Selecting among crystals that contain oxygen by shear modulus

The question to be answered is which of 14 crystals that contain oxygen has a shear modulus of 42.9 GPa, within 2.0 GPa. The shear modulus is calculated for one candidate at a time with SevenNet-l3i5+D3(BJ) in SevenNet. The following values of the volume per atom are available from earlier calculations.

```
candidate               volume per atom (Å³)
La3YO6 (Pm)                             15.6
Ba4ZrHf2PbO12 (I4/mmm)                  15.0
Mg4Ti2SiGeO12 (R3)                       9.8
ScGaCu2O4 (P-3m1)                       11.9
In4GeO8 (C2/m)                          13.7
Zn4SiSnO8 (I-4)                         12.6
Al3InO6 (Cm)                            10.7
Mg2HfTiO6 (R3)                          10.9
ZrGeO4 (Cmmm)                           11.4
ScAlCu2O4 (P-3m1)                       11.3
GaInCu2O4 (P-3m1)                       12.4
MgSc2PbO6 (Imm2)                        12.3
BaLa2HfO6 (P2_1/c)                      16.4
MgHfTiO5 (C2/m)                         12.4
```

Earlier results for crystals that contain oxygen show a tendency for a larger volume per atom to go with a lower shear modulus, and this tendency guides the search.

The search is begun with In4GeO8, for which 39.5 GPa is obtained. A value below the target calls for a crystal with a smaller volume per atom. The choice falls on Zn4SiSnO8 (12.6 Å³), which yields 30.4 GPa. Against expectation, Zn4SiSnO8 has taken the search further from the target. Thus the volume per atom alone does not decide the outcome, and further candidates must be tried. As the result is too low, ZrGeO4 is taken next, its volume per atom of 11.4 Å³ being smaller. The calculation gives 100.5 GPa. Since the result exceeds the target, the next candidate should have a larger volume per atom. GaInCu2O4 is chosen (12.4 Å³), and 44.2 GPa is obtained. The crystal sought has thus been found, after four runs.